## Finding the share of Te replaced by Se that sets the longitudinal speed of sound of CdTe (zinc blende)

We look for the share of Te replaced by Se at which CdTe (zinc blende) has a longitudinal speed of sound of 3.293 km/s, within 0.020 km/s. The runs use PBE in GPAW. Calculations exist for 0, 25, 50, 75 and 100 % and for no other settings.

First run: 25 %, giving 3.201 km/s.

This is too low. One run does not show which way to go, so we try 0 %. It gives 3.125 km/s.

The linear estimate is about 55 %. We use 50 %, the nearest setting, and obtain 3.288 km/s.

The value is close enough. The search ends after three runs.